The degree of spin polarisation near the Fermi level of 12 crystals that contain tungsten is calculated one candidate after another with PBE in FLEUR MaX-R8.1, until one is within 2.00 % of 17.63 %.

The table lists the mean atomic mass of the candidates, which is already available.

\begin{tabular}{lr}
\hline
candidate & mean atomic mass (u) \\
\hline
TaCo6W (P4/mmm) & 90 \\
MnWO4 (Cmmm) & 50 \\
NbCo6W (P-6m2) & 79 \\
TaCo4W (F-43m) & 100 \\
Co2RhW (P4/mmm) & 101 \\
Co7W (Pmm2) & 75 \\
TaCoW (P3m1) & 141 \\
CrGa8W (C2/m) & 79 \\
AlCo6W (P-6m2) & 71 \\
Co3W (Cu3Au type) & 90 \\
TiW (P4/mmm) & 116 \\
HfCrWC3 (P3m1) & 75 \\
\hline
\end{tabular}

Among crystals that contain tungsten, a higher mean atomic mass has mostly gone together with a lower degree of spin polarisation near the Fermi level in earlier results, and the choice was made accordingly.

Co7W is calculated first. Its degree of spin polarisation near the Fermi level is 34.80 %.

The value exceeds the target. Next is TaCo4W, whose mean atomic mass is higher, at 100 u. The result is 15.69 %.

TaCo4W meets the target with 15.69 %.